## Selecting from crystals of three elements by shear modulus

Target: a shear modulus of 27.59 GPa, within 1.00 GPa, among 13 crystals of three elements. Candidates are computed one by one using PBE+D3(BJ) in CP2K. The table lists the volume per atom of each candidate, taken from earlier calculations.

```
candidate  structure  volume per atom (Å³)
Cd2AsCl         P3m1                 29.28
In2SeS           R3m                 27.78
In3SbP2         Imm2                 28.73
SrCaF4        P4/mmm                 15.26
GeSn14C        F-43m                 32.16
BaHgO2          R-3m                 24.73
Cd3TeSe2       P-3m1                 24.51
Rb4PBr         P-6m2                 37.08
Cd2SeS           R3m                 27.06
AgAsS2          R-3m                 18.49
InTlTe5          I-4                 34.39
RbBiO2          R-3m                 18.97
InAlSb2         P3m1                 32.17
```

Following earlier results for crystals of three elements, in which a larger volume per atom mostly came with a lower shear modulus, the choice is made accordingly. For SrCaF4, the first candidate, the result is 34.33 GPa. Since the value is too high, we pick RbBiO2 with its larger volume per atom (18.97 Å³) and obtain 38.17 GPa. The result for RbBiO2 moved away from the target, against the rule of thumb, so the volume per atom is not all that counts. The search continues. Since the value is too high, we pick Cd3TeSe2 with its larger volume per atom (24.51 Å³) and obtain 27.89 GPa. The search ends with Cd3TeSe2: 27.89 GPa, after three runs.